A target density among crystals of three elements

The search covers 9 crystals of three elements and seeks a density of 9.64 g/cm³, within 0.20 g/cm³. Each step is one PBE calculation in VASP.

For all candidates, the mean atomic mass is already available:

| candidate | structure | mean atomic mass (u) |
|---|---|---|
| LiSiPb | P6_3/mmc | 81 |
| Ta3SbO10 | Pm | 59 |
| MgTiO3 | P4mm | 24 |
| Sr3SiSe | P3m1 | 74 |
| PdPtTe2 | C2/m | 139 |
| Hg3SeS2 | Cm | 124 |
| Sc2AlRu3 | P-3m1 | 70 |
| TiAl2Co | P4/mmm | 40 |
| GeSnO4 | I4_1/a | 43 |

Guide: among crystals of three elements, earlier results link a higher mean atomic mass with a higher density in most cases.

Starting with LiSiPb, the calculation gives 6.13 g/cm³. The value falls short of the target, so the choice moves to a higher mean atomic mass. PdPtTe2 (139 u) gives 9.74 g/cm³. This matches the target of 9.64 g/cm³, so this crystal is the one sought. The search ends after two runs.